Calculations with PET-MAD-S 1.6+D3(BJ) (UPET) were used to establish which share of Se replaced by S brings the lattice parameter a of HfPtSe4 (single layer) to 3.60 Å, with a tolerance of 0.01 Å. Only the settings 0, 12.5, 62.5, 87.5 and 100 % were accessible in the calculations.

A value of 3.63 Å is obtained in the first run, at 87.5 %. With the result too high and no direction yet known, a second calculation at 12.5 % gives 3.71 Å.

The last step went the wrong way, so the next run is at 100 %, on the other side, and gives 3.61 Å. The result meets the target of 3.60 Å within the tolerance, which ends the search.